There are 17 crystals of space group Imm2 to choose from. We want one with a band gap of 3.42 eV, give or take 0.20 eV. We calculate one candidate at a time with RPBE in SIESTA 5.4.2. Before these calculations, the structures had been relaxed with a different method, PBE.

We already know the mean atomic mass for all candidates. The table shows these values.

```
candidate,mean atomic mass (u)
Al3B4PN6,17
BaHfAl2O6,47
SrZrAl2O6,33
ScPb2SbO6,68
BaSrZr2O6,50
ZrHf4C2N3,87
ScPb2BiO6,76
Al5As4P,47
ScPb2AsO6,63
SrHfAl2O6,42
Ge5C,63
HfAl2PbO6,54
Mg2ZnCd4HgTe8,112
VNiPt,102
FeCoNi,58
TaNbAsP,95
Ga2In3As2P3,73
```

I used a trend from earlier results for crystals of space group Imm2. In these, a higher mean atomic mass mostly comes with a smaller band gap.

1. The search begins with HfAl2PbO6. Its band gap is 3.07 eV.
2. Since the result is too low, we look for a lower mean atomic mass. BaHfAl2O6 has 47 u. Its result is 3.94 eV.
3. A straight line through the last two results puts the target at a mean atomic mass of about 51 u. Of the crystals left, BaSrZr2O6 comes closest, at 50 u. It gives 3.46 eV.

This is within the tolerance. So this crystal is the one, found after three runs.